**Screening crystals that contain osmium by longitudinal speed of sound**

Which of 10 crystals that contain osmium has a longitudinal speed of sound of 5.4 km/s, within 0.1 km/s? Candidates are calculated one at a time, using PBE in the unnamed code. The mean atomic mass of all candidates is already at hand:

| candidate | structure | mean atomic mass (u) |
|---|---|---|
| OsO3 | ReO3 type | 59.6 |
| NbOsO4 | Cmmm | 57.9 |
| OsSbP | Pmn2_1 | 114.3 |
| OsS2 | Pa-3 | 84.8 |
| Ti8Mn4BeOs3 | Pm-3m | 73.9 |
| K2OsMoO6 | P4/mmm | 46.0 |
| OsAs2 | Pnnm | 113.4 |
| OsAsP | Pmn2_1 | 98.7 |
| OsBiP | Pmn2_1 | 143.4 |
| Ti8Mn4Be3Os | Pm-3m | 51.2 |

The choice is guided by earlier results for crystals that contain osmium. There, a higher mean atomic mass usually means a lower longitudinal speed of sound.

1. The first candidate is Ti8Mn4Be3Os. Its longitudinal speed of sound comes out at 6.1 km/s.
2. That is too high. The next candidate has a higher mean atomic mass: Ti8Mn4BeOs3, at 73.9 u. It gives 5.7 km/s.
3. A straight line through the last two results points to a mean atomic mass of roughly 90.9 u. Among those left, OsS2 is nearest with 84.8 u. Its result is 6.4 km/s.
4. Against expectation, OsS2 moved the result away from the target. The mean atomic mass does not explain everything. With the value too high, OsSbP follows, having a higher mean atomic mass of 114.3 u. It gives 5.4 km/s.

The result matches 5.4 km/s. This crystal is the answer.